# Screening crystals of three elements by band gap

Which of 14 crystals of three elements has a band gap of 4.55 eV, within 0.20 eV? We calculate the band gap for one candidate at a time with LAK in VASP. The structures were relaxed beforehand with PBEsol. The mean atomic mass is already known for each candidate.

| candidate | structure | mean atomic mass (u) |
|---|---|---|
| Mg3CdF8 | C2/m | 28 |
| ZrTa2C3 | Immm | 82 |
| TiSn3O8 | C2/m | 44 |
| V3AsP2 | Cmcm | 48 |
| Ti2SiGe | Pmmm | 49 |
| HfZnO3 | R3c | 58 |
| ZnBeSe2 | P3m1 | 58 |
| GaInAs2 | Pmn2_1 | 84 |
| MgCdS2 | P3m1 | 50 |
| Zr5Hf2N7 | C2/m | 65 |
| Mg3Be2O5 | Imm2 | 17 |
| InAlSb2 | P-6m2 | 96 |
| LuH3O3 | P6_3 | 32 |
| TiCdP2 | R3m | 56 |

For crystals of three elements, earlier results show that a higher mean atomic mass mostly goes with a smaller band gap. This guides the choice.

First comes Ti2SiGe, with a result of 0.00 eV. The value is too low. Next comes Mg3Be2O5, whose mean atomic mass is lower, at 17 u. It gives 5.11 eV. With a straight line through the last two results, we expect the target near a mean atomic mass of 21 u. We take Mg3CdF8 (28 u) and get 6.11 eV. The rule of thumb failed for Mg3CdF8. Its result is further from the target, so mean atomic mass is not the whole story. The search continues. Since the value is too high, the next candidate has a higher mean atomic mass. That is TiSn3O8, with 44 u. Its result is 2.67 eV. A linear estimate from the last two points gives a mean atomic mass of about 35 u. Of those left, LuH3O3 comes nearest, with 32 u. It gives 4.56 eV. This is the crystal we looked for.